### NiSb (NiAs type): c-axis Drude plasma energy controlled by strain along [0001] under uniaxial stress

Which strain along [0001] under uniaxial stress gives NiSb (NiAs type) a c-axis Drude plasma energy of 5.82 eV, to within 0.02 eV? PBEsol runs in VASP 6.6.1 settle this. Runs are possible only at the following settings: -3, -1.5, 0, +1.5 and +3 %.

First run: 0 %, giving 6.05 eV.

The result exceeds the target. A second run, at -1.5 %, shows the direction and gives 5.97 eV.

A straight line through the last two runs reaches the target at about -4.3 %. The nearest available setting is -3 %, which gives 5.81 eV.

The target 5.82 eV is met within the tolerance, and the search ends.